Suppose a Debye temperature of 255 K is required, within 20 K. Which of 15 crystals that contain germanium provides it? We calculate candidates one at a time, using UPET 0.3.1 with PET-OMAD-S.

The table gives the known mean atomic mass of the candidates.

```json
[
  {"candidate": "Si9Ge2Sn", "structure": "Cm", "mean atomic mass (u)": 43.06},
  {"candidate": "Ge4PbTe2Se3", "structure": "R3m", "mean atomic mass (u)": 98.98},
  {"candidate": "Si3Ge5Sn2", "structure": "R3m", "mean atomic mass (u)": 68.48},
  {"candidate": "SrAg2Ge2", "structure": "I4/mmm", "mean atomic mass (u)": 89.72},
  {"candidate": "MgCdGe2O6", "structure": "Pmn2_1", "mean atomic mass (u)": 37.80},
  {"candidate": "GeSiC2", "structure": "P-4m2", "mean atomic mass (u)": 31.18},
  {"candidate": "Si7Ge3", "structure": "Imm2", "mean atomic mass (u)": 41.45},
  {"candidate": "MgGeN2", "structure": "R3m", "mean atomic mass (u)": 31.24},
  {"candidate": "Si5Ge5Sn2", "structure": "Cm", "mean atomic mass (u)": 61.75},
  {"candidate": "W2MoSi5Ge", "structure": "Cm", "mean atomic mass (u)": 75.19},
  {"candidate": "HfNbSiGe", "structure": "Pmm2", "mean atomic mass (u)": 93.03},
  {"candidate": "Pt6Si2Ge", "structure": "P-6", "mean atomic mass (u)": 144.36},
  {"candidate": "Mg8SiGe3", "structure": "Pm-3m", "mean atomic mass (u)": 36.70},
  {"candidate": "Hf3Ge3N8", "structure": "R-3m", "mean atomic mass (u)": 61.82},
  {"candidate": "GePbC2", "structure": "P-4m2", "mean atomic mass (u)": 75.96}
]
```

To guide the choice, we use a trend from earlier results for crystals that contain germanium: those with a higher mean atomic mass mostly have a lower Debye temperature.

We begin with Si7Ge3 and obtain 454 K.

To bring the value down, GePbC2 is calculated (mean atomic mass 75.96 u, higher): 409 K.

Too high, then. Next is Ge4PbTe2Se3, whose mean atomic mass of 98.98 u is higher, and it yields 152 K.

A straight line through the last two results puts the target at a mean atomic mass of about 89.75 u. Of the remaining candidates, SrAg2Ge2 (89.72 u) comes nearest and gives 259 K.

Here we have found the crystal in question, and no further run is needed.